Here we search for an elastic constant C11 of 221 GPa, within 7 GPa, among 12 crystals that contain silver. Candidates are calculated one at a time with MACE-MPA-0 in MACE 0.3.16. The table below lists the volume per atom for each candidate, taken from earlier calculations.

| candidate | volume per atom (Å³) |
|---|---|
| NaAg7O4 (R-3m) | 19.071 |
| AlGaAg2O4 (P-3m1) | 12.016 |
| Co3Ag (Cu3Au type) | 12.631 |
| CuAgPtIr (P3m1) | 15.049 |
| LiAgBi2O6 (R3) | 13.566 |
| Co4Ag5Sn3 (P3m1) | 16.450 |
| InCuAg (I4mm) | 17.412 |
| Al2CoAg (P3m1) | 14.882 |
| ScZrAg6 (P-6m2) | 18.820 |
| InCuAg (P3m1) | 17.628 |
| La2AgAu4Pb (R-3m) | 24.119 |
| Ag3AsO3 (R3c) | 14.697 |

Among crystals that contain silver, earlier results show the elastic constant C11 mostly falling as the volume per atom rises: a larger volume per atom usually means a lower elastic constant C11. This guides the search. First we calculate NaAg7O4 and obtain 54 GPa. The value is too low, so we choose AlGaAg2O4, which has a smaller volume per atom of 12.016 Å³. The calculation gives 241 GPa. The last two results, joined by a straight line, point to a volume per atom of about 12.771 Å³. Among those left, Co3Ag is closest at 12.631 Å³. It gives 222 GPa. We are within the tolerance now, so the search stops here with this crystal after three runs.